The task is to find an electron affinity of 3.59 eV, within 0.06 eV, among 10 films with (010) faces. Candidates are calculated one at a time using PBEsol in GPAW 26.7.0.

The table lists the band gap for each candidate, taken from earlier calculations.

```
candidate         crystal structure              film  band gap (eV)
Cd4Te2SeS(010)                   Cm             8.8 Å          1.372
Sr2ZnWO6(010)                P2_1/c             8.4 Å          2.285
InCuSeS(010)                     Cc             8.0 Å          0.719
GeTe2O6(010)                 P2_1/c            13.7 Å          2.510
GaIn3Sb2As2(010)                 Cm             4.4 Å          1.230
SiSn(010)                      Amm2  12.7 Å, H-capped          0.847
ZrSiN2F2(010)                  Fdd2             4.9 Å          2.555
Al5InAs6(010)                    Cm             6.1 Å          0.271
Al2Ga3As5(010)                   Cm             6.0 Å          0.191
AlBN2(010)                       Cm             6.7 Å          2.080
```

The choice is guided by earlier results for films with (010) faces: where the band gap is larger, the electron affinity is mostly smaller.

Starting with Al5InAs6(010), we obtain 5.07 eV. Since the value is above the target, we turn to Sr2ZnWO6(010), with a larger band gap of 2.285 eV. It returns 3.57 eV. That meets the target of 3.59 eV within the tolerance. The search ends here, after two runs.